Candidates among crystals that contain lithium with a prescribed band gap

Among 10 crystals that contain lithium, a crystal with a band gap of 5.3 eV, within 0.2 eV, is sought. Calculations with PBE in Quantum ESPRESSO 7.5 are carried out for one candidate after another. Earlier calculations provide the mean nearest-neighbour distance of every candidate. The values are shown below.

| candidate | structure | mean nearest-neighbour distance (Å) |
|---|---|---|
| LiAlC | P6_3/mmc | 2.196 |
| Li3Mg2In2Ni | P-4m2 | 2.781 |
| LiPb | CsCl type | 3.097 |
| Li2HgBi | F-43m | 3.112 |
| LiTaO3 | Amm2 | 1.898 |
| LiCl | NiAs type | 2.573 |
| KLi6BiO6 | R-3m | 2.057 |
| KLiSO4 | P6_3 | 1.758 |
| Li4VAsO6 | C2 | 1.992 |
| RbLi2I3 | Immm | 2.995 |

A trend known from earlier results for crystals that contain lithium was used: a larger mean nearest-neighbour distance mostly goes with a smaller band gap.

1. First, Li3Mg2In2Ni is calculated, giving a band gap of 0.0 eV.
2. Since the value is too low, a candidate with a smaller mean nearest-neighbour distance is chosen. KLiSO4 (1.758 Å) gives 5.4 eV.

The target of 5.3 eV is matched within the tolerance by this crystal, and the search was closed after two runs.